Question: for which pressure is the mean nearest-neighbour distance of Al3As2P (Imm2) equal to 2.37 Å, within 0.01 Å? I settle it with calculations at the CHGNet 0.3.0 level in the chgnet package. I can only carry out calculations at 0, 1.5, 3 and 6 GPa and at no other setting.

I start at 6 GPa, which gives 2.34 Å. The result is too low. I know that pressure usually brings the atoms closer together, so the next setting is 3 GPa. It gives 2.37 Å. This satisfies the tolerance, so no further run is needed.